Using r2SCAN in VASP, we look for the share of O replaced by S at which TaNbW2O8 (Cmm2) has a lattice parameter c of 6.0670 Å, give or take 0.0500 Å. We can only run the calculation at 0, 25, 62.5, 87.5 and 100 %.

At 0 %, the first run gives 5.6894 Å.

A first run at the outermost setting gave a value that was too low. The only way to go from there is toward the other end, so we tried 25 % next and got 6.1016 Å.

That is within the tolerance, so the search stops here.